For Mg2Ge2Te3Se3 (Cm), the biaxial strain in the (001) plane giving a volume per atom of 26.846 Å³ within 0.020 Å³ is located with r2SCAN+rVV10 calculations in VASP. The settings available for runs are limited to -2, -1, 0 and +1 %.

The calculation at 0 % yields 26.794 Å³. It is known that stretching a crystal usually gives it more volume. With the current value too low, +1 % was therefore chosen next, and 26.857 Å³ was obtained. Since the target is reached within the tolerance, the search is complete.